Among 14 crystals that contain sodium, one is sought whose band gap equals 8.563 eV to within 0.300 eV. Candidates are calculated in turn with mBJ, using VASP 6.6.1. The crystal structures had previously been relaxed with r2SCAN, and these calculations were made on the relaxed structures. As a guide, the table below gives the mean atomic mass, which is known for every candidate:

| candidate | structure | mean atomic mass (u) |
|---|---|---|
| NaNbO3 | P4/mbm | 33 |
| NaBC | P6_3/mmc | 15 |
| NaTi2BiO6 | R3 | 42 |
| Na2H3CO4F | P2_1/m | 13 |
| Na5Cl4F | I4/mmm | 28 |
| NaN3 | R-3m | 16 |
| Na2Bi2S3O | Imm2 | 72 |
| NaLiBi2O6 | R32 | 54 |
| NaBiS2 | I4_1/amd | 74 |
| NaCuO | I4/mmm | 34 |
| BaNaHfNbO6 | F-43m | 53 |
| NaLi3Ta4O12 | R32 | 48 |
| NaAlSi2O6 | C2/c | 20 |
| NaHf2BiO6 | P4mm | 68 |

For crystals that contain sodium, previous results indicate that the band gap is mostly smaller where the mean atomic mass is higher. The choice of the next candidate is based on this trend.

Starting with NaBiS2, one obtains a band gap of 1.309 eV.

A lower mean atomic mass is called for, as the last value was too low. For NaN3, with a mean atomic mass of 16 u, the calculation gives 5.393 eV.

Since the value is too low, Na2H3CO4F is calculated next, its mean atomic mass (13 u) being lower. The result is 8.532 eV.

The search thus ends with this crystal, whose value matches the target of 8.563 eV within the tolerance.